The question for this entry: which of 14 crystals of space group P4/nmm that contain copper has a maximum zone-centre phonon frequency without LO shift of 251 cm⁻¹, within 7 cm⁻¹? We calculate the maximum zone-centre phonon frequency without LO shift with PET-MAD-S 1.6 in UPET, one candidate at a time. The following table collects the volume per atom of the candidates from earlier calculations.

| candidate | volume per atom (Å³) |
|---|---|
| GaCuSi | 15.58 |
| TaCu | 15.01 |
| MgCuP | 14.88 |
| NaCuSe | 18.59 |
| CaCuAs | 19.41 |
| ThCu2Pb2 | 22.33 |
| TiCu | 14.14 |
| NaCuS | 16.55 |
| ThCu2Ge2 | 17.48 |
| BaCuTe2 | 30.81 |
| ThCu2Si2 | 16.48 |
| ZrGa2Cu | 16.66 |
| ZrCuPb2 | 21.75 |
| ZrCuSi2 | 15.49 |

A useful guide for crystals of space group P4/nmm that contain copper: in earlier results, a larger volume per atom mostly came with a lower maximum zone-centre phonon frequency without LO shift. We choose candidates with this in mind. First up is TiCu, with a result of 305 cm⁻¹. Above target, so we go to NaCuSe, whose volume per atom is larger at 18.59 Å³. Result: 184 cm⁻¹. A straight line through the last two results puts the target at a volume per atom of about 16.13 Å³. Of the candidates left, ThCu2Si2 comes nearest (16.48 Å³), and it gives 337 cm⁻¹. From the two latest results, a straight line gives a volume per atom of roughly 17.67 Å³. Among those left, ThCu2Ge2 is nearest with 17.48 Å³, and its result is 253 cm⁻¹. The result lies within the tolerance, so this crystal is the one we wanted.